Which of 14 crystals that contain zinc has an effective electron mass of 0.133 mₑ, within 0.010 mₑ? Calculations with r2SCAN in GPAW, one candidate at a time, can find out.

For every candidate, the minimum direct gap is known from previous calculations:

| candidate | minimum direct gap (eV) |
|---|---|
| RbZn2BCl2O3 (R32) | 4.8 |
| HfZnO3 (R3c) | 4.3 |
| Mg3Zn3In4N8 (C2) | 0.3 |
| Zn2SeS (R3m) | 2.0 |
| Mg2ZnN2 (P-3m1) | 1.4 |
| MgZn3O4 (P3m1) | 1.7 |
| MgZn3Se2S2 (Cmm2) | 2.4 |
| Zn2TeSe (P3m1) | 1.0 |
| Li2ZnSnS4 (I-4) | 2.7 |
| K4ZnAs2 (R-3m) | 1.2 |
| ZnCd3Se4 (P2_1) | 1.2 |
| MgZnCd2Se4 (Cm) | 1.6 |
| CdZnS2 (Ima2) | 1.9 |
| ZnP2 (P2_1/c) | 1.0 |

A useful pattern holds for crystals that contain zinc in earlier results: a larger minimum direct gap mostly comes with a larger effective electron mass. The first candidate is RbZn2BCl2O3, and its effective electron mass comes out as 0.492 mₑ. Too high, then. Next is Mg2ZnN2, whose minimum direct gap of 1.4 eV is smaller, and it yields 0.149 mₑ. Since the value is above the target, K4ZnAs2 follows, its minimum direct gap of 1.2 eV being smaller. It returns 0.265 mₑ. Here K4ZnAs2 goes the wrong way, which shows that minimum direct gap is not the whole story. The search continues. Since the value is above the target, Mg3Zn3In4N8 follows, its minimum direct gap of 0.3 eV being smaller. It returns 0.062 mₑ. Below the target, then. Next in line is Zn2TeSe, chosen for its larger minimum direct gap of 1.0 eV, and it gives 0.132 mₑ. This crystal fits, and the search ends here.